# Finding the right biaxial strain in the (0001) plane for the mean nearest-neighbour distance of Ti3Nb2V2N7 (R3m)

This search looks for the biaxial strain in the (0001) plane that gives Ti3Nb2V2N7 (R3m) a mean nearest-neighbour distance of 2.113 Å, within 0.001 Å. Each run is a calculation with PET-MAD-S 1.6 in UPET. The calculations could be run only at 0, +0.75, +1.5 and +2.25 %.

The first run, at 0 %, gives 2.099 Å. The result is too low. Basic physics says that stretching a crystal usually moves its atoms apart. This makes +0.75 % the sensible next setting. It returns 2.103 Å. A linear estimate from the last two runs puts the target near +2.62 %. We run at +2.25 %, the nearest setting. The result is 2.113 Å. It lies within the tolerance of the target. No further run is needed.